For 9 crystals of space group P3m1, the aim is to find one with a density of 6.74 g/cm³ (tolerance 0.10 g/cm³). The density was obtained one candidate at a time, using r2SCAN in VASP 6.6.1. The mean atomic mass is already known for every candidate and is listed below.

```
candidate,mean atomic mass (u)
AlBSbP,47.63
MgSnTeSe,87.40
Al3GaSb2As2,68.00
Sb8TeSe3,111.55
ZnSn3S4,68.72
MgZnSeS,50.18
CaAlSiH,24.04
Ge3Sn5Pb4,136.69
ScIn2BN4,42.68
```

Previous results on crystals of space group P3m1 were used as a guide. For these, a higher mean atomic mass has mostly been accompanied by a higher density. The first candidate is MgSnTeSe, for which a density of 4.29 g/cm³ is obtained. The value is too low. A candidate with a higher mean atomic mass, Ge3Sn5Pb4 at 136.69 u, was calculated next and yields 6.70 g/cm³. The search therefore stops here, since this is the crystal that was sought.